Looking for the strain along [001] under uniaxial stress that gives Mg2AlGaIn2O8 (Pm) a volume per atom of 11.89 Å³ (within 0.01 Å³). Using PBE in VASP 6.6.1. Settings are limited to 0, +1, +2 and +3 %. Other values cannot be run.

First run at 0 %: 11.79 Å³.

Value too low at this point. Stretching a crystal usually gives it more volume, so we try +2 % next. The run gives 11.89 Å³. That is within the tolerance. We stop here.